Which of 11 crystals of four elements has a mean nearest-neighbour distance of 2.643 Å within 0.030 Å? Candidates calculated in turn with PET-OMAD-S using UPET 0.3.1. Known mean atomic mass for all candidates:

| candidate | structure | mean atomic mass (u) |
|---|---|---|
| ZrHf3TiN5 | Imm2 | 74.46 |
| Hg4Te2SeS | Cm | 146.07 |
| HfMo2CN2 | P3m1 | 68.40 |
| TaNbCN | R3m | 74.97 |
| Li4AlAgSn2 | C2/m | 50.00 |
| Ni6Pt2Si7Ge | Pm | 63.22 |
| Sc2CuSnN4 | P-6m2 | 41.02 |
| BaCaPd4Bi4 | I4/mmm | 143.90 |
| Sc3Ga2InN6 | P3m1 | 39.43 |
| Hf2Ta2NbC5 | Imm2 | 87.18 |
| CoNi2AuSi4 | Pm | 60.70 |

Among crystals of four elements, those with a higher mean atomic mass have mostly had a larger mean nearest-neighbour distance in earlier results, so the search uses mean atomic mass as a guide.

First candidate: Sc2CuSnN4. Mean nearest-neighbour distance: 2.059 Å. Below target, so higher mean atomic mass next: Hf2Ta2NbC5, mean atomic mass 87.18 u, gives 2.231 Å. To bring the result up, BaCaPd4Bi4 is calculated next, with a higher mean atomic mass of 143.90 u. It gives 2.907 Å. Result of the search: none. The target was 2.643 Å, and the results together with the guiding rule narrowed the mean atomic mass of the wanted crystal to the range 87.18 u to 143.90 u. The untried candidates all lie outside it. Of the three runs made, the one for BaCaPd4Bi4 came nearest, with 2.907 Å.